We search 12 crystals that contain cadmium for one with a minimum direct gap of 1.542 eV (to within 0.070 eV), calculating candidates one by one with PBE in VASP 6.6.1.

Earlier calculations give the formation energy of each candidate, listed below.

| candidate | formation energy (eV/atom) |
|---|---|
| Mg2Cd3HgTe6 (Cm) | −0.543 |
| Cd3Te2Se (P3m1) | −0.498 |
| BaCd2AsP (P4mm) | −0.505 |
| Ba4CdO5 (I4/mmm) | −2.139 |
| Zn5Cd3Se3S5 (Cm) | −0.687 |
| TiCdSbN (P3m1) | −0.052 |
| Mg4CdSe4S (Imm2) | −1.144 |
| Cd5Se3S2 (I-4m2) | −0.622 |
| Mg5CdO6 (P2/m) | −2.393 |
| Mg2ZnCdSe4 (Cm) | −0.947 |
| Zn2CdTe3 (P3m1) | −0.446 |
| Cd6Te3Se2S (Cm) | −0.517 |

We are guided by a trend from earlier results for crystals that contain cadmium: a higher formation energy mostly comes with a smaller minimum direct gap.

The first result, for Mg4CdSe4S, is 2.162 eV. The result is above the target. Next is Cd5Se3S2, with a higher formation energy of −0.622 eV/atom, giving 0.651 eV. By a linear estimate the target lies at a formation energy of about −0.930 eV/atom. Mg2ZnCdSe4 (−0.947 eV/atom) is the nearest candidate left and gives 1.508 eV. That matches the target of 1.542 eV, so this is the crystal sought.